**Identifying a crystal with a prescribed mean nearest-neighbour distance among crystals that contain sodium**

To find a crystal among 12 crystals that contain sodium whose mean nearest-neighbour distance equals 1.957 Å within 0.070 Å, we calculated the mean nearest-neighbour distance candidate by candidate using LDA in VASP.

The known values of the mean atomic mass for the candidates are collected in the following table.

| candidate | structure | mean atomic mass (u) |
|---|---|---|
| NaNO3 | R-3c | 17.00 |
| NaNbO3 | R3c | 32.78 |
| KNaH4N2 | Pm | 11.77 |
| Na2GeO3 | Cmc2_1 | 27.77 |
| NaAu3S2 | Fd-3m | 113.00 |
| NaLi2Sb | Heusler | 39.66 |
| NaZnAs | P4/nmm | 54.43 |
| Na2H2SeO | Pm | 23.83 |
| NaI | CsCl type | 74.95 |
| Na3Pb2 | Cmmm | 96.67 |
| NaLaO2 | R-3m | 48.47 |
| NaMoSe3 | cubic perovskite | 71.17 |

Earlier results for crystals that contain sodium link a higher mean atomic mass to a larger mean nearest-neighbour distance in most cases, and this tendency served as a guide in choosing among them.

The first candidate, NaZnAs, gives a mean nearest-neighbour distance of 2.684 Å. As the value lies above the target, the search continued with Na2H2SeO, which has a lower mean atomic mass of 23.83 u and gives 1.573 Å. Going by a linear estimate through the last two results, the target lies at a mean atomic mass near 34.41 u. Among the remaining crystals, NaNbO3 is closest with 32.78 u, and it gives 1.984 Å. With agreement within the tolerance, this crystal is the one sought, found after three runs.